Question: at which share of S replaced by Te does the longitudinal speed of sound of CaS (rock salt) reach 4.069 km/s, within 0.100 km/s? Calculations with PET-OMAD-S in UPET are used to answer it. Only the following settings can be checked: 0, 25, 50 and 100 %.

Starting at 0 % yields 6.557 km/s.

The first run used the setting at one end of the range, and its value came out too high. Only settings on one side remain, so 25 % is next. It gives 5.558 km/s.

From the last two points, a linear estimate places the target at about 62 %. The run at 50 %, the closest setting, returns 4.870 km/s.

On a linear estimate the target lies at about 79 %. Running at the nearest available setting, 100 %, yields 4.128 km/s.

This lies within tolerance of the target of 4.069 km/s, and the search ends after four runs.

The table below gives every run from this memo, in order of execution.

| share replaced (%) | longitudinal speed of sound (km/s) |
|---|---|
| 0 | 6.557 |
| 25 | 5.558 |
| 50 | 4.870 |
| 100 | 4.128 |